At which strain along the line at right angles to a shortest lattice vector under uniaxial stress does the minimum direct gap of MoS2 (single layer) reach 1.78 eV, within 0.01 eV? I answer this with PBEsol calculations in VASP. The available settings are -1.6, -0.8, 0, +0.8 and +1.6 %. I cannot run the calculation at any other value.

At −1.6 %, the first calculation yields 1.90 eV. Because the first run, at the end of the range, gave a value that was too high, I could only move in one direction. I chose −0.8 % and obtained 1.85 eV.

The straight line through the last two results crosses the target at about +0.32 %. At the nearest setting, 0 %, I get 1.81 eV. A linear estimate from the last two runs puts the target near +0.60 %, so I run at +0.8 %, the closest setting available. It gives 1.78 eV. The search is complete after four runs, as the result falls within the tolerance.